This exercise finds the pressure giving VW4Si10 (I4/mmm) a density of 8.90 g/cm³, within 0.02 g/cm³. All runs are PET-OMat-S calculations in UPET. The choice of settings is limited to 0, 2, 4, 6 and 8 GPa.

The first run, at 8 GPa, gives 9.06 g/cm³. It is known that pressure raises the density. The value so far is too high, so the next run uses 6 GPa, with a result of 8.98 g/cm³. Fitting a straight line to the last two results puts the target near 4.0 GPa. The run at 4 GPa, the nearest setting, gives 8.90 g/cm³. The value is close enough to the target, so the search ends after three runs.

All runs from this section are collected in the following table in the order they were carried out.

| pressure (GPa) | density (g/cm³) |
|---|---|
| 8 | 9.06 |
| 6 | 8.98 |
| 4 | 8.90 |